# Which of the crystals of space group P3m1 that contain cobalt has the formation energy we are after

To find which of 8 crystals of space group P3m1 that contain cobalt reaches a formation energy of −0.208 eV/atom (within 0.020 eV/atom), I calculated candidates one after the other using PBE in VASP. The table gives the mean atomic mass, known beforehand, for each candidate.

```
candidate   mean atomic mass (u)
TaCoRe                     142.0
CoCuAg                      76.8
V3Co2NiSi3                  46.0
InCoAu2Sn                  137.3
MnCoPI                      67.9
Co10NiAg                    63.0
Al3CoAg                     49.5
FeCoNi                      57.8
```

The guide here was a trend from earlier results for crystals of space group P3m1 that contain cobalt, in which a higher mean atomic mass mostly comes with a higher formation energy. I started with V3Co2NiSi3, which gave −0.297 eV/atom. That is too low, so the next candidate needed a higher mean atomic mass: Co10NiAg, with 63.0 u. It gave 0.098 eV/atom. A linear estimate from the last two results gives a mean atomic mass of about 49.8 u. The nearest candidate still left was Al3CoAg (49.5 u), which gave −0.284 eV/atom. A straight line through the last two results puts the target at a mean atomic mass of about 52.2 u. Of the candidates left, FeCoNi comes nearest (57.8 u), and it gave 0.028 eV/atom. Unfortunately, the search ended without finding it. What the results and the search rule point to is a mean atomic mass between 49.5 u and 57.8 u, and there is no untested candidate left in that range. The closest value was that of Al3CoAg, at −0.284 eV/atom.